**Setting the biaxial strain in the (0001) plane to match a wanted band gap for Ga3InSe3S (P3m1)**

At what biaxial strain in the (0001) plane does Ga3InSe3S (P3m1) reach a band gap of 0.8 eV, to within 0.1 eV? To find out, we run revPBE+D3(BJ) calculations in Quantum ESPRESSO 7.5 at several settings. Structure relaxation was done in an earlier step, using PBE+D3(BJ). The settings available for a run are -2.4, -1.2, 0, +1.2 and +2.4 %, and nothing in between.

To begin, we calculate at -2.4 %. The result is 1.4 eV.
With the first run at the end of the range already too high, every remaining candidate lies on one side. The workflow picks 0 % and obtains 0.9 eV.
This meets the target within the tolerance. The search took two runs in total.